Search over biaxial strain in the (010) plane for the target volume per atom of SrCu2O3 (Cmmm)

Runs with r2SCAN in VASP 6.6.1 determine at which biaxial strain in the (010) plane the volume per atom of SrCu2O3 (Cmmm) equals 12.82 Å³, within 0.03 Å³. Only the settings -3.6, -2.4, -1.2 and 0 % are available for runs.

The search begins at 0 %, with a result of 13.26 Å³. Because stretching a crystal usually gives it more volume, a result that is too high points to −1.2 % as the next setting. That run gives 13.04 Å³. From a linear estimate on the last two points, the target lies at about −2.4 %. The run at the nearest setting, −2.4 %, gives 12.83 Å³. This lies within the tolerance of the target, so the search ends here.